Among 9 crystals of space group P4/mbm, I looked for one with a formation energy of 0.204 eV/atom, give or take 0.040 eV/atom. Each candidate was calculated separately with r2SCAN+rVV10 in VASP.

For each candidate, the volume per atom is already available from earlier calculations:

| candidate | volume per atom (Å³) |
|---|---|
| TiNb2Si2 | 15.55 |
| Mo3B2 | 11.34 |
| Lu2Pd2Sn | 20.60 |
| Al2Mo3 | 15.11 |
| TiTa2Si2 | 15.30 |
| Mo3C2 | 10.96 |
| Lu2Pd2Pb | 21.12 |
| Zr2TiSi2 | 17.60 |
| SrHfO3 | 13.53 |

Among crystals of space group P4/mbm, the earlier data show volume per atom and formation energy mostly moving in opposite directions: a larger volume per atom usually means a lower formation energy. The choice of candidates follows that.

The first candidate is Lu2Pd2Sn, and its formation energy comes out at −0.968 eV/atom. Since the result is below the target, I picked a crystal with a smaller volume per atom, Zr2TiSi2 with 17.60 Å³, and got −0.912 eV/atom. That's too low, so next is a crystal with a smaller volume per atom: SrHfO3, at 13.53 Å³. It gives −3.798 eV/atom. SrHfO3 went in the opposite direction to what the volume per atom suggested, so the volume per atom is only a rough guide. Since the result is below the target, I picked a crystal with a smaller volume per atom, Mo3C2 with 10.96 Å³, and got 0.226 eV/atom. It's within the tolerance, so this is the one. Total: four runs.